### Young's modulus across crystals with the rock-salt structure: progress toward a match

We have been working through 8 crystals with the rock-salt structure to find one with a Young's modulus of 433.5 GPa, within 20.0 GPa, by calculating the Young's modulus of each candidate in turn with PBE+SOC in the unnamed code. For each of the candidates, the mean nearest-neighbour distance is available from previous calculations, as shown below.

```
candidate  mean nearest-neighbour distance (Å)
ScN                                       2.26
HfC                                       2.32
TlI                                       3.55
TlCl                                      3.26
NbN                                       2.21
HfN                                       2.27
TiC                                       2.17
TlBr                                      3.38
```

For crystals with the rock-salt structure, previous results indicate that the Young's modulus tends to be lower where the mean nearest-neighbour distance is larger, and the choice of the next candidate followed this trend.

The first candidate was TlI, whose Young's modulus came out as 15.6 GPa.

With the value below the target, we moved to HfN, whose mean nearest-neighbour distance of 2.27 Å is smaller, and found 389.1 GPa.

The result was too low. We therefore chose a candidate with a smaller mean nearest-neighbour distance, TiC with 2.17 Å, and obtained 433.8 GPa.

With this result the sought crystal had been found, and no further candidates were examined.